We search 12 crystals of space group P2/m for a formation energy of -1.29 eV/atom within 0.10 eV/atom. The formation energy of each candidate is calculated separately with PBE in VASP.

For all candidates, the mean atomic mass is known in advance, as listed below.

```
candidate    mean atomic mass (u)
HfCu4SnO8                    48.5
NbVO5                        32.0
ZrTiN2                       41.8
Co3PtTe4                    110.3
Y4AsClO4                     53.0
Ta2NbWSe8                   105.9
Mn2CoNi                      56.9
In6CoCu2Au3                 122.2
Li6LaYBi4                    92.1
ZrSi2GeO8                    29.0
CoCu2Pt                      95.3
Ru5Si2Ge                     79.3
```

Earlier results are available for crystals of space group P2/m. They show that the formation energy mostly rises with the mean atomic mass, so a higher mean atomic mass points to a higher formation energy. This guides the selection.

The search starts with In6CoCu2Au3, which gives -0.05 eV/atom. This result is too high, so the next candidate should have a lower mean atomic mass. It is Li6LaYBi4, with a mean atomic mass of 92.1 u, and gives -0.72 eV/atom. A linear estimate from the last two results places the target near a mean atomic mass of 66.5 u. The closest remaining candidate is Mn2CoNi, at 56.9 u, which gives 0.13 eV/atom. The rule of thumb fails for Mn2CoNi, whose result moved away from the target. The mean atomic mass does not account for everything. Since the value is too high, ZrSi2GeO8 is taken next for its lower mean atomic mass of 29.0 u. The result is -2.44 eV/atom. A linear estimate gives a mean atomic mass of about 41.5 u. Among the remaining candidates, ZrTiN2 comes closest at 41.8 u. It gives -1.70 eV/atom. Drawing a straight line through the last two results gives a mean atomic mass near 48.9 u. HfCu4SnO8, with a mean atomic mass of 48.5 u, is the nearest candidate left and yields -1.26 eV/atom. The crystal therefore meets the target. No further candidates were examined.